Which of the 12 crystals that contain silicon reaches a minimum direct gap of 2.665 eV, within 0.200 eV, follows from calculations with AM05 in SIESTA, run for one candidate at a time. The crystal structures come from an earlier relaxation with a different method, r2SCAN.

For every candidate, the mean atomic mass is already known and appears in the table.

```
candidate,structure,mean atomic mass (u)
Sc2Si2O7,C2/m,23.5
Zr2HfSiC4,P3m1,54.6
HfTi2SiC4,P3m1,43.8
Si2Ge3Sn,Imm2,65.5
Hf3Si3N8,R3,52.3
Si3Ge3N8,R3,29.6
Si3Sn,C2/m,50.7
Lu2Si2O7,C2/m,47.1
Si2GePbO8,P3m1,38.7
Si3Ge11,R3m,63.1
Hf2SiGeO8,I-4,48.8
LuYSi2O7,C2/m,39.3
```

For crystals that contain silicon, earlier results link a higher mean atomic mass to a smaller minimum direct gap in most cases. The choice of the next candidate follows this trend.

A calculation for Si3Ge11, the first candidate, gives a minimum direct gap of 0.458 eV.

The result falls short of the target. The search moves to a lower mean atomic mass and takes Lu2Si2O7 (47.1 u), which gives 4.793 eV.

A linear estimate from the last two results places the target near a mean atomic mass of 55.0 u. The closest candidate left is Zr2HfSiC4, at 54.6 u, which yields 1.182 eV.

Too low. A candidate with a lower mean atomic mass follows, namely Hf2SiGeO8 at 48.8 u, and yields 4.614 eV.

A straight line through the last two results puts the target at a mean atomic mass of about 52.1 u. Among the remaining candidates, Hf3Si3N8 comes nearest (52.3 u) and gives 2.670 eV.

This crystal is the one the search looks for, so the search stops here.